At which biaxial strain in the (0001) plane does the mean nearest-neighbour distance of CaZn2P2 (P-3m1) come to 2.5541 Å, within 0.0040 Å? To answer this, SCAN calculations are run in GPAW at several settings. Calculations are possible at -2, -1, 0, +1 and +2 %. Settings in between these values are not covered.

The search starts at −2 %, where the result is 2.4823 Å.

The next setting follows from the fact that stretching a crystal usually moves its atoms apart. Since the value so far is too low, the run is made at −1 %, and the result is 2.4993 Å.

The last two results define a straight line that reaches the target at about +2.2 %. Since the closest setting available is +2 %, the next run uses it and gives 2.5532 Å.

The search is complete after three runs, because this value is within the tolerance.